The question is at which strain along [001] under uniaxial stress the mean nearest-neighbour distance of ZrAl (P4/mmm) reaches 2.9983 Å, within 0.0020 Å. Calculations with r2SCAN in GPAW are used to answer it. Calculations are available only at -1.6, -0.8, 0, +0.8 and +1.6 %.

The first setting tried is 0 %. It gives 2.9912 Å. So far the value is too low. The relevant fact is that stretching a crystal usually moves its atoms apart. Accordingly, +1.6 % is tried next. Its result is 3.0063 Å. Drawing a straight line through the two latest points places the target near +0.75 %. The run is made at +0.8 %, the nearest available setting, and gives 2.9987 Å. With this value the target is reached within the tolerance. The search is complete.